Among 10 gold-doped crystals, one with a gap between filled and empty levels of 2.871 eV (tolerance 0.100 eV) is sought. Candidates are calculated one by one using HSE06 in the unnamed plane-wave code.

Earlier calculations give the following values of distance to the site's neighbours for the candidates.

| candidate | crystal structure | defect | mean distance to neighbours (Å) |
|---|---|---|---|
| Si2N2O | Cmc2_1 | Au-doped, cell of 40 atoms | 2.03 |
| InCdAgSe3 | Cm | Au-doped, cell of 36 atoms | 2.66 |
| InGaZnO4 | R3m | Au-doped, cell of 28 atoms | 2.21 |
| LiTaO3 | R3c | Au-doped, cell of 70 atoms | 1.98 |
| ZrO2 | P2_1/c | Au-doped, cell of 24 atoms | 2.22 |
| Hf3N4 | I-43d | Au-doped, cell of 28 atoms | 2.41 |
| Ca2SnO4 | Pbam | Au-doped, cell of 28 atoms | 2.14 |
| Pb7Se2S5 | P-1 | Au-doped, cell of 28 atoms | 2.98 |
| Nb2O5 | C2/c | Au-doped, cell of 42 atoms | 1.98 |
| LiNbO3 | R3c | Au-doped, cell of 40 atoms | 2.55 |

Among gold-doped crystals, a larger distance to the site's neighbours has mostly gone with a smaller gap between filled and empty levels in earlier results, and the search uses this to choose the next candidate.

The first candidate is Au-doped Pb7Se2S5. Its gap between filled and empty levels comes out as 0.000 eV.

The result is too low. Au-doped ZrO2, with a smaller distance to the site's neighbours (2.22 Å), follows and gives 1.928 eV.

Below target. The next candidate, Au-doped Nb2O5, has a smaller distance to the site's neighbours of 1.98 Å and returns 2.909 eV.

This crystal meets the target, and no further candidates need to be checked.